Sought is the share of Ti replaced by Zr at which HfTi3O8 (C2/m) has a density of 5.88 g/cm³, within 0.03 g/cm³. Calculations with SevenNet-l3i5+D3(BJ) in SevenNet are used. The settings available for runs are limited to 0, 33.3, 66.7 and 100 %.

At 100 %, a value of 6.18 g/cm³ is obtained. The opening run at the outermost setting gave too high a value. The search was accordingly continued on the only side left, with 33.3 %, for which 5.87 g/cm³ was obtained.

With this, 5.88 g/cm³ is matched within the tolerance after two runs, and the search is closed. From interpolation between the runs, about 35.5 % would give exactly 5.88 g/cm³.